Calculations with PBEsol in VASP serve to find the biaxial strain in the (001) plane at which the volume per atom of In2BSbAs2 (Imm2) equals 23.726 Å³ within 0.040 Å³. No settings other than -2.25, -1.5, -0.75 and 0 % were accessible to the calculations.

The search starts at -1.5 %, which gives 23.857 Å³. The value so far is too high. Since stretching a crystal usually gives it more volume, the next setting is -2.25 %, which gives 23.649 Å³. The search ends without a match. The settings -2.25 % and -1.5 % are neighbours whose results bracket the target of 23.726 Å³, though both miss the tolerance. The closest result is that of -2.25 %, at 23.649 Å³, and a linear estimate puts the target at about -1.97 %.